# Looking through films with (010) faces that contain niobium for a set surface energy

Here are 9 films with (010) faces that contain niobium. We want one whose surface energy comes to 2.34 J/m², within 0.07 J/m². Candidates are calculated one after another with SevenNet-0 in SevenNet 0.13.0. The following table shows the mean nearest-neighbour distance of each candidate. These values come from earlier calculations.

\begin{tabular}{lrrr}
\hline
candidate & crystal structure & film & mean nearest-neighbour distance (Å) \\
\hline
NbVC(010) & P2\_1/m & 6.0 Å & 2.03 \\
YNbO4(010) & P2/c & 10.8 Å & 1.96 \\
TiNbO4(010) & Cmmm & 10.1 Å & 1.95 \\
TaNbAl6(010) & C2/m & 5.7 Å & 2.71 \\
NbWSi4(010) & Cmmm & 8.0 Å & 2.59 \\
NbAs2(010) & C2/m & 5.1 Å & 2.57 \\
Nb2O5(010) & Pmmn & 12.9 Å & 1.88 \\
NbMnP(010) & Pnma & 5.4 Å & 2.40 \\
Nb2AsP(010) & Imm2 & 6.8 Å & 2.55 \\
\hline
\end{tabular}

Past calculations on films with (010) faces that contain niobium point to a trend. A larger mean nearest-neighbour distance mostly comes with a higher surface energy. This guides the choice of candidates. We start with NbVC(010). The calculation gives 2.76 J/m². The result is too high. The next pick is Nb2O5(010), with a smaller mean nearest-neighbour distance of 1.88 Å. It returns 0.61 J/m². Following a straight line through the last two points leads to a mean nearest-neighbour distance of about 2.00 Å. Among the remaining crystals, YNbO4(010) is closest, at 1.96 Å. It yields 1.07 J/m². What the search needed was a crystal with a mean nearest-neighbour distance between 1.96 Å and 2.03 Å. Both the results so far and the rule guiding the search point to that range. Among the candidates not yet tried, none lies inside it. NbVC(010) came nearest, with 2.76 J/m².